Using WC in SIESTA 5.4.2, we calculate the mean nearest-neighbour distance of 10 crystals of space group Pmn2_1 one by one until a value of 2.4323 Å, within 0.0300 Å, is found. The mean atomic mass of each candidate is already known and is listed in the table below.

```
candidate  mean atomic mass (u)
AlCuSe2                      62
AlCuTe2                      86
AlAuSeS                      84
AlCuS2                       39
NiPdB                        59
Cs4PF                        97
FeHO2                        22
NiPtGe2                     100
Ga3As2P                      65
GaBPN                        31
```

Earlier results for crystals of space group Pmn2_1 show that those with a higher mean atomic mass mostly have a larger mean nearest-neighbour distance. We use this to guide the choice among the candidates.

Starting with GaBPN, we obtain a mean nearest-neighbour distance of 1.7751 Å.

Since the value is too low, we choose Ga3As2P, which has a higher mean atomic mass of 65 u. The calculation yields 2.4137 Å.

This is close enough to the target of 2.4323 Å, so this is the crystal we set out to find.